We want the mean nearest-neighbour distance of MgTe3 (P-42_1m) at 2.8732 Å, within 0.0020 Å. Calculations with PET-MAD-S 1.6 in UPET tell us which biaxial strain in the (001) plane achieves this. Here the calculation accepts only a few settings, namely -3, -2, -1 and 0 %.

The first run, at -3 %, gives 2.8265 Å. The value so far is too low. Since stretching a crystal usually moves its atoms apart, we move to -1 %, which gives 2.8581 Å. A linear estimate from the last two runs points to about 0.0 %. We run at 0 %, the closest setting we have, and get 2.8746 Å. That value lies close enough to the target, 2.8732 Å, and we stop after three runs.